A minimum direct gap of 2.7 eV, within 0.1 eV, is to be found among 12 crystals of space group I4mm that contain oxygen. Calculations with r2SCAN in VASP are carried out for one candidate at a time. The table below lists the mean nearest-neighbour distance of the candidates, as obtained in earlier calculations.

```
candidate       mean nearest-neighbour distance (Å)
BaTa2Al2Pb3O12                                2.097
Ba3HfSnO7                                     2.238
HfSnPb2O6                                     2.144
ZrHfN2O                                       2.023
ZnSnO2                                        2.091
SrTi2PbO6                                     2.044
BaSr3Nb2Al2O12                                2.094
SrLaGaO4                                      2.115
La3BiCl4O4                                    2.598
Mg2ZnSnO4                                     2.067
RbScTiO4                                      2.119
BaCaHf2O6                                     2.163
```

Earlier results for crystals of space group I4mm that contain oxygen show that those with a larger mean nearest-neighbour distance mostly have a larger minimum direct gap. This is used to guide the choice of candidates.

1. A value of 3.2 eV results for HfSnPb2O6, the first candidate.
2. This result is too high, so a crystal with a smaller mean nearest-neighbour distance is taken next: ZnSnO2, with a mean nearest-neighbour distance of 2.091 Å. It gives 1.7 eV.
3. From a straight line through the two most recent results, a mean nearest-neighbour distance of about 2.126 Å is expected to meet the target. The next candidate is RbScTiO4, whose mean nearest-neighbour distance of 2.119 Å comes closest, and the result is 2.7 eV.

The target of 2.7 eV is met within the tolerance, and the search among the crystals ends here.